## Screening films with (10-10) faces by surface energy

This search goes through 10 films with (10-10) faces to find one whose surface energy is 1.7 J/m², within 0.1 J/m². Candidates are run one at a time with PET-OMat-S in UPET 0.3.1. The following table gives the mean nearest-neighbour distance for each candidate, as obtained in earlier calculations.

| candidate | crystal structure | film | mean nearest-neighbour distance (Å) |
|---|---|---|---|
| Y2In(10-10) | P6_3/mmc | 18.5 Å | 3.176 |
| Co2NiSi6(10-10) | P-3m1 | 9.8 Å | 2.296 |
| AlAs(10-10) | wurtzite | 14.0 Å | 2.451 |
| BN(10-10) | wurtzite | 13.2 Å | 1.522 |
| ZrHfC2(10-10) | R-3m | 4.7 Å | 2.158 |
| CoSn(10-10) | P6/mmm | 16.6 Å | 2.576 |
| TaNb2C3(10-10) | P-3m1 | 10.9 Å | 2.136 |
| NbN(10-10) | NiAs type | 7.5 Å | 2.171 |
| CoTe(10-10) | NiAs type | 13.3 Å | 2.564 |
| ZrTaC2(10-10) | R-3m | 5.6 Å | 2.083 |

In earlier results for films with (10-10) faces, the surface energy has mostly been lower where the mean nearest-neighbour distance is larger, so the mean nearest-neighbour distance serves as a guide for picking candidates.

The first candidate is ZrTaC2(10-10), and its surface energy comes out as 3.2 J/m². The result is above the target. We move to a crystal with a larger mean nearest-neighbour distance, CoSn(10-10) at 2.576 Å, and obtain 1.1 J/m². A linear estimate based on the last two results points to a mean nearest-neighbour distance of about 2.435 Å. The nearest candidate still available is AlAs(10-10), with 2.451 Å. It gives 0.6 J/m². The result for AlAs(10-10) does not follow the rule of thumb and moves away from the target. We keep in mind that the mean nearest-neighbour distance is not the only factor and go on. Since the value is too low, we pick TaNb2C3(10-10), whose mean nearest-neighbour distance is smaller at 2.136 Å. The calculation gives 2.9 J/m². A straight line through the last two results puts the target at a mean nearest-neighbour distance of about 2.300 Å. Of the candidates left, Co2NiSi6(10-10) comes nearest (2.296 Å), and it gives 1.7 J/m². Its result is within the tolerance, so the search stops here with this crystal as the answer.